### The share of Ag replaced by Na required for a given lattice parameter a of Ag2F (CdI2 type)

Calculations with PBE in SIESTA 5.4.2 are used to find the share of Ag replaced by Na at which the lattice parameter a of Ag2F (CdI2 type) comes to 3.0957 Å, allowing a deviation of 0.0030 Å. It should be understood that results can be obtained solely at 0, 5.56, 12.5 and 25 %.

Starting at 12.5 %, one obtains 3.1009 Å. This is too high. Since a single run does not show in which direction to proceed, a second run is made at 5.56 %. It gives 3.0868 Å. The target of 3.0957 Å lies between the results for the neighbouring settings 5.56 % and 12.5 %, but neither result is within the tolerance. The closer of the two is 12.5 %, with 3.1009 Å. A straight line between the two results reaches the target at about 9.9 %.